Target: a density of 7.653 g/cm³ for Nb2Hg2O7 (Fd-3m), within 0.008 g/cm³, reached by adjusting the biaxial strain in the (001) plane. Each run is a MACE-MPA-0 calculation in MACE 0.3.16. Runs are restricted to the settings -0.5, 0, +0.5 and +1 %.

A first run at 0 % gives 7.666 g/cm³.
The value so far is too high. Since stretching a crystal usually lowers its density, +0.5 % was run next. It gave 7.628 g/cm³.
The search ends without a match. Between 0 % and +0.5 %, which are adjacent settings, the target of 7.653 g/cm³ is crossed, but neither result is within the tolerance. Closest: 0 %, giving 7.666 g/cm³. By linear interpolation, the target would be reached at about +0.17 %.